For Hf5CN4 (R-3m), the task is to find the biaxial strain in the (0001) plane at which the density equals 14.4 g/cm³ to within 0.1 g/cm³. The runs below are PBEsol calculations done in Quantum ESPRESSO 7.5. The runs can only be made at the following settings: -3.6, -2.4, -1.2 and 0 %.

We start at 0 %. This gives 13.8 g/cm³.

To correct a value that is too low, we use the fact that stretching a crystal usually lowers its density. This leads to -1.2 %, and the run gives 14.0 g/cm³.

The last two runs define a straight line, which crosses the target at about -3.6 %. At -3.6 %, the nearest available setting, the result is 14.4 g/cm³.

Since this is close enough to 14.4 g/cm³, the search is complete.